Finding a crystal with a chosen density among crystals that contain arsenic

Among 14 crystals that contain arsenic, we search for one with a density of 5.133 g/cm³ within 0.070 g/cm³, calculating each candidate separately with PBEsol in GPAW. For every candidate, the mean atomic mass is known beforehand, as shown below.

```
candidate    structure  mean atomic mass (u)
KZnAs         P6_3/mmc                 59.80
Sr3SbAs          Pm-3m                 91.91
Na3As            Fm-3m                 35.97
KAs4IO6         P6/mmm                 46.81
Cs3As         P6_3/mmc                118.41
Al2InAs3          P3m1                 65.59
Cu2AuAsS4        P-42m                 65.90
BaPd2BiAs         P4mm                126.81
Ga4In2SbAs5       P3m1                 83.74
In4As3P          I-42m                 89.38
Li4SiSnAs4        Amm2                 47.42
GaAlAs2             P1                 61.64
Al4Sb3As         P-43m                 68.52
AlGaIn4As6        P3m1                 83.79
```

The choice was guided by earlier results for crystals that contain arsenic, among which those with a higher mean atomic mass mostly also have a higher density.

We start with KZnAs, which gives a density of 3.867 g/cm³.

Too low, so a crystal with a higher mean atomic mass is tried: Ga4In2SbAs5, at 83.74 u, which gives 5.428 g/cm³.

This is too high, so a crystal with a lower mean atomic mass is next: Al4Sb3As, whose mean atomic mass is 68.52 u. It gives 4.141 g/cm³.

The target was 5.133 g/cm³. Judging by the results and the guiding rule, this requires a mean atomic mass from 68.52 u to 83.74 u. No candidate left to try has a value in this window, so the search stops. The nearest value found was 5.428 g/cm³, for Ga4In2SbAs5.